The question here is which biaxial strain in the plane normal to [001] gives BP (P4_2/mnm) a minimum direct gap of 1.0 eV, within 0.1 eV. We calculate the minimum direct gap with PBE, using the unnamed plane-wave code. We can only run the calculations at -3.82, -3.3, -1.68, -0.51 and 0 %.

We start at 0 % and obtain 1.4 eV. I start at one end of the range, and the result is too high. This leaves settings on one side only. With −0.51 %, the value becomes 1.2 eV. We keep the direction of the last step and go further, to −1.68 %, where we get 0.9 eV. The result falls within the tolerance, so no further run is needed. Interpolation between the runs places the exact value of 1.0 eV at about −1.290 %.